For LiMnAs (P4/nmm), we seek the thickness of a film with (100) faces at which the net spin moment per atom comes to 1.065 μB within 0.020 μB, using PBEsol calculations in VASP. Calculations are available only at 3.8, 5.7, 7.6 and 9.6 Å, so the answer must be chosen from these settings.

The search begins at 7.6 Å with a value of 0.773 μB. The result lies below the target, but one run cannot tell which way the setting should move. A run at 9.6 Å gives 0.735 μB. Because the value moved the wrong way, the direction is reversed and 5.7 Å is tried, giving 0.864 μB. Still short of the target, the search continues in the same direction at 3.8 Å, which yields 1.058 μB. This agrees with the target of 1.065 μB within the tolerance, so the search ends after four runs.

The following table summarizes every run in the sequence in which it was carried out.

```
thickness (Å)  net moment per atom (μB)
7.6                               0.773
9.6                               0.735
5.7                               0.864
3.8                               1.058
```